Calculations with AM05 in SIESTA 5.4.2, done for one candidate at a time, are used to find which of 9 crystals of space group Pmm2 that contain phosphorus has a volume per atom of 22.4 Å³, within 0.2 Å³. The mean atomic mass, already known, is listed for each candidate below.

| candidate | mean atomic mass (u) |
|---|---|
| GaTlAsP | 95.00 |
| GaInAsP | 72.61 |
| AlInSbP | 73.63 |
| Ga4As3P | 66.83 |
| GaIn3AsP3 | 72.75 |
| TaNb3As2P2 | 83.93 |
| Al4As3P | 45.46 |
| BaPbPI | 125.60 |
| In4As3P | 89.38 |

Guiding the choice is a trend seen in earlier results for crystals of space group Pmm2 that contain phosphorus: a higher mean atomic mass mostly goes with a larger volume per atom. For GaIn3AsP3, the first candidate, the result is 25.2 Å³. Since the result is too high, the next candidate has a lower mean atomic mass. Ga4As3P, with 66.83 u, gives 22.4 Å³. That is close enough to 22.4 Å³, so the search stops after two runs.